The question was which of 17 crystals that contain gallium would reach a mean nearest-neighbour distance of 2.38 Å, to within 0.04 Å. To answer it, the mean nearest-neighbour distance was calculated for one candidate after another with PET-OMat-S, using UPET 0.3.1. For all candidates, the mean atomic mass was already available, as shown in the table.

| candidate | mean atomic mass (u) |
|---|---|
| GaIr3 (P6_3/mmc) | 162 |
| Ga3Ag3Sn2 (Pmm2) | 96 |
| Cr3Ga (Pm-3n) | 56 |
| Al4GaInAs6 (P3m1) | 62 |
| AlGa5SbAs5 (Pm) | 73 |
| AlGa2In3As6 (P3m1) | 80 |
| Al2Ga2Bi3As (Fmm2) | 112 |
| Sc3AlGaN5 (Imm2) | 30 |
| Al5Ga5C6N2 (P3m1) | 32 |
| VGaSiC (P3m1) | 40 |
| Ga3In2Sb5 (R3m) | 105 |
| Al4Ga4P3N5 (I-42m) | 34 |
| Ga2B2AsN3 (Pmm2) | 35 |
| Ga2Pt3Sb2 (C2/m) | 138 |
| Li3Al2GaO6 (C2/m) | 20 |
| GaSbTe2Se (Imm2) | 105 |
| AlGaInTe2S2 (Pm) | 76 |

Earlier results showed a trend for crystals that contain gallium: those with a higher mean atomic mass mostly had a larger mean nearest-neighbour distance. This guided which candidate was tried. The search began with Al2Ga2Bi3As. Its mean nearest-neighbour distance came out as 2.62 Å. Because the result was too high, the search turned to a lower mean atomic mass. AlGaInTe2S2, with a mean atomic mass of 76 u, gave 2.54 Å. To bring the value down, a candidate with a lower mean atomic mass was needed. The choice was Cr3Ga, at 56 u, and its result was 2.36 Å. This identified the crystal that had been sought, so no more candidates were checked.